The aim is to find, among 10 oxygen vacancies in crystals that contain oxygen, one with a defect formation energy of 4.03 eV within 0.08 eV. Candidates are calculated one after the other with MACE-MPA-0 in MACE 0.3.16.

The table below lists the maximum shift of a host atom of each candidate from earlier calculations.

```
candidate	crystal structure	defect	max. shift of a host atom (Å)
BaTiO3	Amm2	O vacancy (next to 1 Ti), cell of 29 atoms	0.3
Y2TaNbO8	C2	O vacancy (site 1 of 4), cell of 23 atoms	0.2
SiGe2SnO8	P2	O vacancy (next to 1 Ge, 1 Si and 1 Sn), cell of 23 atoms	0.5
Ti4PbP6O24	R-3	O vacancy (site 2 of 4), cell of 34 atoms	0.2
InGaZnO4	R3m	O vacancy (next to 1 Ga and 3 Zn), cell of 27 atoms	0.2
La2MgGeO6	Pmm2	O vacancy (site 1 of 5), cell of 29 atoms	0.5
ZrNbO4	P-4m2	O vacancy (10-fold site), cell of 23 atoms	0.1
ZnCdSnO4	Imma	O vacancy (next to 2 Cd, 1 Sn and 1 Zn), cell of 27 atoms	0.6
Ta2O5	C2/c	O vacancy (site 3 of 3), cell of 27 atoms	0.3
MgSn2O4	Imma	O vacancy (3-fold site), cell of 27 atoms	0.6
```

For oxygen vacancies in crystals that contain oxygen, earlier results indicate that the defect formation energy is mostly lower where the maximum shift of a host atom is larger. The choice of candidates follows this.

For the first candidate, the O vacancy in InGaZnO4, the defect formation energy comes out as 4.61 eV.

This lies above the target. With its larger maximum shift of a host atom of 0.3 Å, the O vacancy in BaTiO3 is calculated next and gives 4.96 eV.

The O vacancy in BaTiO3 does not follow the expected trend: its result moved away from the target. Other factors besides the maximum shift of a host atom matter, and further candidates are calculated. Being above the target, this calls for a larger maximum shift of a host atom. The O vacancy in SiGe2SnO8, at 0.5 Å, gives 4.06 eV.

This crystal meets the target of 4.03 eV within the tolerance, and the search stops.